**Finding the pressure that gives ZrTa2NbN4 (Cmmm) a set mean nearest-neighbour distance**

The pressure is sought at which the mean nearest-neighbour distance of ZrTa2NbN4 (Cmmm) comes to 2.2198 Å (tolerance 0.0005 Å). Method: SevenNet-l3i5 in SevenNet. Runs are possible only at 0, 1.5, 3 and 4.5 GPa.

Start at 4.5 GPa, which gives 2.2168 Å.

So far the value is too low, and pressure usually brings the atoms closer together. This points to 3 GPa, giving 2.2201 Å.

This matches 2.2198 Å within the tolerance. The search ends after two runs.